To determine at which pressure the band gap of H12C20S (P-1) comes to 0.54 eV (within 0.01 eV), we performed a series of rVV10 calculations with the unnamed code. Runs can be carried out only at 0, 1, 2 and 3 GPa, with no intermediate settings.

At 0 GPa, the initial run returns 0.80 eV.

With the first run placed at one end of the range of settings and its result too high, all remaining candidates lie on a single side. Among them, 1 GPa comes next, and it gives 0.69 eV.

From a straight line through the last two points, the target should lie at roughly 2.4 GPa. The run at 2 GPa, the nearest setting available, yields 0.61 eV.

The linear estimate based on the last two runs is about 2.9 GPa, and the closest setting that can be used, 3 GPa, gives 0.54 eV.

This agrees with the target of 0.54 eV within the tolerance, and the search therefore ends here.